Adjustment of the biaxial strain in the (0001) plane for a chosen mean nearest-neighbour distance of NbN (WC type)

The question here is at which biaxial strain in the (0001) plane the mean nearest-neighbour distance of NbN (WC type) reaches 2.2295 Å, within 0.0010 Å. I answered it with PBE calculations in CP2K 2026.2. I could run the calculations only at the following settings: -2.4, -1.6, -0.8 and 0 %.

A first run at 0 % resulted in 2.2447 Å. It is known that stretching a crystal usually moves its atoms apart. Because the current value was too high, this pointed to -1.6 % as the next setting, and the run there gave 2.2293 Å. The result meets the target of 2.2295 Å within the tolerance, which ended the search after two runs. Interpolating between the runs, exactly 2.2295 Å would be reached at about -1.579 %.